HfTiPb2O6 (P4mm): search over biaxial strain in the (110) plane for a target volume per atom

Target for HfTiPb2O6 (P4mm): a volume per atom of 13.13 Å³, within 0.03 Å³. I change the biaxial strain in the (110) plane and calculate each setting with PBEsol in VASP 6.6.1. My runs have to be done at one of -1.6, -0.8, 0, +0.8 and +1.6 %.

At 0 % the result is 13.28 Å³. The current value is too high, and stretching a crystal usually gives it more volume. That points me to -1.6 %, which came out at 13.00 Å³. Drawing a straight line through the last two points puts the target near -0.86 %. At -0.8 %, the nearest available, the result is 13.14 Å³. This is within tolerance, so the search ends after three runs.